We want to find the thickness of a film with (111) faces at which Cu2O (Pn-3m) has a band gap of 0.755 eV, within 0.010 eV. The runs are done with PBEsol, using GPAW. The calculations are limited to a fixed set of settings, namely 4.9, 7.3, 9.8 and 12.2 Å, and no values in between are available.

A first run at 7.3 Å yields 0.595 eV.

We are too low, but one run does not show which direction raises the value. A second run at 12.2 Å gives 0.491 eV.

Since the change went the wrong way, the next run goes to the other side, at 4.9 Å, and yields 0.754 eV.

This is within the tolerance, and the search is complete after three runs.